## Finding the biaxial strain in the (0001) plane that gives NbReMo2S8 (P-6m2) a chosen volume per atom

This section determines the biaxial strain in the (0001) plane that brings the volume per atom of NbReMo2S8 (P-6m2) to 17.54 Å³ within 0.05 Å³. The calculations use PBE+D3(BJ) in VASP. We can run the calculation only at -1.6, -0.8, 0, +0.8 and +1.6 %.

We begin at +0.8 % and obtain 17.81 Å³.

The value so far is too high. Since stretching a crystal usually gives it more volume, the next run moves to -0.8 %, which gives 17.33 Å³.

The last two runs, joined by a straight line, point to roughly -0.10 %. We choose 0 %, the nearest available setting, and find 17.56 Å³.

This lies within the tolerance, and the search ends after three runs.